The question for this part of the work was at what strain along [110] under uniaxial stress the minimum direct gap of BaSn2PbO6 (P4/mmm) comes to 2.60 eV, within 0.01 eV. We answered it with r2SCAN+rVV10 calculations in VASP. The calculations could only be carried out at -1.6, -0.8, 0, +0.8 and +1.6 %, so the answer has to be read from these settings.

Our starting point was 0 %, where the calculation gave 2.76 eV. Since the value was above the target and one run alone gave no indication of direction, we tried -0.8 % next and obtained 2.77 eV. Because the last step had led the wrong way, we reversed direction and ran at +0.8 %, obtaining 2.68 eV. From a linear estimate based on the last two runs we expected the target at about +2.22 %, so we ran at +1.6 %, the closest setting available, and obtained 2.60 eV. The result matches the target of 2.60 eV within the tolerance, and with four runs made the search was finished.